# Matching a formation energy specification within crystals of four elements

To find which of 13 crystals of four elements reaches a formation energy of -2.9886 eV/atom (within 0.1000 eV/atom), candidates were run one by one with MACE-MPA-0+D3(BJ) in MACE 0.3.16.

For each candidate, the mean nearest-neighbour distance is already known from earlier calculations:

```json
[
  {"candidate": "ZrTi2Pb3O9 (P4/mmm)", "mean nearest-neighbour distance (Å)": 2.142},
  {"candidate": "Ce2CdSnO6 (R3)", "mean nearest-neighbour distance (Å)": 2.263},
  {"candidate": "ZrTiP2Cl2 (Pm)", "mean nearest-neighbour distance (Å)": 2.500},
  {"candidate": "Na2ZnSnO4 (P-1)", "mean nearest-neighbour distance (Å)": 2.170},
  {"candidate": "SrAl2B2O7 (R32)", "mean nearest-neighbour distance (Å)": 1.553},
  {"candidate": "CaSn3SeS3 (P4/mmm)", "mean nearest-neighbour distance (Å)": 2.908},
  {"candidate": "Zn3BeCd4Te8 (Pm)", "mean nearest-neighbour distance (Å)": 2.649},
  {"candidate": "Mg2SiGeO6 (R3)", "mean nearest-neighbour distance (Å)": 1.856},
  {"candidate": "KYTi2O6 (Amm2)", "mean nearest-neighbour distance (Å)": 2.023},
  {"candidate": "LaCuSO (P4/nmm)", "mean nearest-neighbour distance (Å)": 2.371},
  {"candidate": "Sr4Zr3HfO12 (P4/m)", "mean nearest-neighbour distance (Å)": 2.196},
  {"candidate": "ZrHf2Se4S2 (Cm)", "mean nearest-neighbour distance (Å)": 2.592},
  {"candidate": "BaSrZr2O6 (R3m)", "mean nearest-neighbour distance (Å)": 2.236}
]
```

For crystals of four elements, earlier results link a larger mean nearest-neighbour distance to a higher formation energy in most cases. The choice of candidates follows that trend.

ZrTi2Pb3O9 was calculated first and gives -2.5116 eV/atom.

The value is above target. A smaller mean nearest-neighbour distance should help, so Mg2SiGeO6 (mean nearest-neighbour distance 1.856 Å) was run next and gives -2.6804 eV/atom.

That is too high, so a crystal with a smaller mean nearest-neighbour distance is next: SrAl2B2O7, with a mean nearest-neighbour distance of 1.553 Å. It gives -3.0271 eV/atom.

SrAl2B2O7 meets the target with -3.0271 eV/atom, after three runs.